### Dependence of the ionisation energy of Ge (P4_32_12) on thickness of a hydrogen-capped film with (001) faces

This section determines the thickness of a hydrogen-capped film with (001) faces at which the ionisation energy of Ge (P4_32_12) reaches 5.316 eV, within 0.007 eV. The question is answered by calculations with r2SCAN in VASP. The calculations rest on crystal structures obtained beforehand by relaxation with PBE. Results can be obtained at 5.4, 7.2, 9 and 10.7 Å, and at no other settings.

An initial calculation at 7.2 Å yields 5.367 eV.

The value exceeds the target, but one run gives no indication of the direction to take. A second run at 9 Å gives 5.316 eV. This agrees with the target within the tolerance, so no further calculation is required.